Using PET-OMat-S in UPET, we look for the pressure that brings the lattice parameter a of In2CuPS2 (I-4m2) to 3.9881 Å, within 0.0050 Å. What we have to work with is a fixed set of settings, namely 0, 1.5, 3, 4.5 and 6 GPa.

We start at 0 GPa, which gives 4.0804 Å. What we have so far is too high. Physics helps here: pressure usually shortens the lattice parameters. Following that, the next setting is 1.5 GPa, and it gives 4.0538 Å. Drawing a straight line through the last two points puts the target near 5.2 GPa, so we go to 4.5 GPa, the closest available setting, and get 4.0086 Å. Following a straight line through the last two results lands us near 5.9 GPa. Running at the closest setting, 6 GPa, we get 3.9903 Å. That is within the tolerance of the target, so the search stops here.